# A search among crystals of space group I4mm for a given density

This search looks among 11 crystals of space group I4mm for one with a density of 6.9 g/cm³, within 0.2 g/cm³. Candidates are calculated one by one with MACE-MPA-0 in MACE 0.3.16. The following table lists the candidates with their mean atomic mass, known beforehand.

```
candidate	mean atomic mass (u)
Au6Pt6W3Mo	187.49
Ca4BiAs	74.04
CaLaAlO4	38.57
ReWMo2O12	47.12
Sr3VMoO7	43.48
Li2TlCuO2	52.30
BaTiPbO4	65.20
HfFeCu6Sb4	91.89
SrPCl	51.35
ZrNbAlN3	42.19
Sr3NbAlO7	41.23
```

For crystals of space group I4mm, earlier results link the mean atomic mass and the density. A higher mean atomic mass mostly means a higher density. The choice of candidates follows this rule.

Sr3VMoO7 is the first candidate. It gives 5.3 g/cm³. The result is below the target. The next choice is BaTiPbO4, with a higher mean atomic mass of 65.20 u. It gives 7.1 g/cm³. This matches the target of 6.9 g/cm³. The search stops with this crystal.